## Search among crystals that contain arsenic for a target band gap

Runs with DD-r2SCANH in VASP 6.6.1 are used to find a crystal with a band gap of 2.133 eV, within 0.010 eV. There are 9 crystals that contain arsenic to choose from, and they are calculated one at a time. A prior relaxation with r2SCAN provided the structures for these calculations.

The table below lists the known mean atomic mass of each candidate.

```
candidate,structure,mean atomic mass (u)
CaMg2AsP,P3m1,39
BaMg2AsP,P3m1,58
NaBeAs,P6_3/mmc,36
SrMg2AsP,P3m1,48
SrAs2O6,P-31m,37
Al2InAs3,I-4m2,66
AlIn4As2P3,R3m,73
AlAs,zinc blende,51
AlGa4As2P3,R3m,55
```

The choice of candidates is guided by earlier results. For crystals that contain arsenic, those with a higher mean atomic mass mostly have a smaller band gap.

1. A first calculation for Al2InAs3 yields a band gap of 1.987 eV.
2. Too low a value calls for a lower mean atomic mass. The next candidate is BaMg2AsP, at 58 u. The result is 1.922 eV.
3. The value for BaMg2AsP moved away from the target. This shows that the mean atomic mass is only part of the picture. The search proceeds. To bring the result up, a candidate with a lower mean atomic mass is needed. The next calculation is for AlGa4As2P3, with a mean atomic mass of 55 u, and gives 2.130 eV.

The target of 2.133 eV is reached within the tolerance. This crystal is the answer, found after three runs.